The task is to find, among 11 point defects in crystals that contain sulfur, one whose change in volume per atom is 0.9 %, within 0.2 %. Candidates are calculated one after another with PBE+D3(BJ) in VASP. We start from the distance to the site's neighbours of each candidate, known from earlier calculations:

| candidate | crystal structure | defect | mean distance to neighbours (Å) |
|---|---|---|---|
| Zr2TiSe3S3 | P3m1 | Bi-doped, cell of 36 atoms | 2.76 |
| Sn3SeS5 | P3m1 | 20% Cl | 2.83 |
| In2SeS | P3m1 | 8.33% Bi | 2.93 |
| TiSnS4 | C2/m | 25% Ga | 2.48 |
| NbWSeS3 | P3m1 | Bi-doped, cell of 24 atoms | 2.72 |
| ZrSnS4 | P2/m | 12.5% P | 2.62 |
| W2SnS6 | P3m1 | As-doped, cell of 36 atoms | 2.57 |
| TaMo3S8 | Pmm2 | P-doped, cell of 24 atoms | 2.45 |
| NbSeS | P-6m2 | As-doped, cell of 24 atoms | 2.59 |
| WMoTe2S2 | P3m1 | 25% Sb | 2.82 |
| GaIn3Se2S2 | P3m1 | Sn-doped, cell of 32 atoms | 2.68 |

Among point defects in crystals that contain sulfur, a larger distance to the site's neighbours has mostly gone with a larger change in volume per atom in earlier results, and this guides which candidate we try.

We start with As-doped NbSeS. Its change in volume per atom comes out as -0.6 %.

The result is below the target, which points to a crystal with a larger distance to the site's neighbours. For Bi-doped NbWSeS3, with a distance to the site's neighbours of 2.72 Å, the value obtained is 3.9 %.

From the last two results, a linear estimate places the target at a distance to the site's neighbours of about 2.63 Å. Among the candidates left, ZrSnS4 with 12.5% P with 2.62 Å is nearest. It gives -2.2 %.

Drawing a straight line through the two latest results gives a distance to the site's neighbours of about 2.67 Å. We take Sn-doped GaIn3Se2S2, at 2.68 Å the closest of those left, and get 0.9 %.

The result is close enough to 0.9 %, so we have found the crystal we were after.